We look for the shear strain between [100] and [001] that gives Al2GaAs2P (Imm2) a mean nearest-neighbour distance of 2.3729 Å, to within 0.0008 Å. Each run is an r2SCAN+D4 calculation in VASP 6.6.1. The choice of settings is fixed. Calculations can be done at 0, +2.25, +4.5 and +6.75 %, and at no other values.

First try: +4.5 %. This gives 2.3794 Å. That is too high. One run does not show which way to go. So a second run follows at +6.75 %. It gives 2.3731 Å. The result matches 2.3729 Å within the tolerance. We stop here.